Which strain along [110] under uniaxial stress brings the minimum direct gap of Zr3HfO8 (P-4m2) to 4.091 eV, give or take 0.006 eV? The answer comes from PBE calculations in CP2K. All structures were first relaxed with PBEsol, and these relaxed structures were used here. The data set covers -1, 0, +1 and +2 % and no intermediate settings.

The first run, at 0 %, gives 4.199 eV. One run cannot show the direction, and this one came out too high. The next run, at +2 %, gives 4.087 eV. The run at +2 % meets the target with 4.087 eV. In total, two runs were needed.